The question is which pressure brings the Poisson's ratio of C (diamond) to 0.0870, within 0.0007. Calculations with PBEsol in Quantum ESPRESSO 7.5 answer it. The available settings are limited to 0, 4, 8 and 12 GPa.

The first run, at 0 GPa, gives 0.0774. The first run used the setting at one end of the range, and its value came out too low. That leaves only the settings on one side, so 4 GPa is tried next. It gives 0.0823. From a straight line through the two latest results, the target is expected near 7.8 GPa. At 8 GPa, the nearest setting available, the result is 0.0871. The target is 0.0870, and this result is within tolerance. The search ends after three runs.